## Finding a target band gap among crystals of two elements

We search 10 crystals of two elements for a band gap of 3.9 eV, within 0.3 eV, calculating one candidate at a time with SOGGA11-X in VASP 6.6.1. All structures here are relaxed beforehand with r2SCAN.

The table lists the mean atomic mass of each candidate, which we already know.

| candidate | mean atomic mass (u) |
|---|---|
| Al2O3 (Cmcm) | 20.39 |
| SiGe (zinc blende) | 50.36 |
| ZnTe (P6_422) | 96.49 |
| Al2O3 (Cmc2_1) | 20.39 |
| CdS (zinc blende) | 72.23 |
| SiO2 (P3_221) | 20.03 |
| Al2O3 (C2/m) | 20.39 |
| Al2O3 (R-3c) | 20.39 |
| GaSb (zinc blende) | 95.74 |
| ZnTe (zinc blende) | 96.49 |

Earlier results for crystals of two elements show that those with a higher mean atomic mass mostly have a smaller band gap. We use this to guide the choice. We begin the search with Al2O3 (Cmc2_1) and obtain 8.0 eV. That is too high, so we turn to a crystal with a higher mean atomic mass: CdS, with 72.23 u. It gives 3.9 eV. The result lies within the tolerance of the target, which makes this the crystal we seek.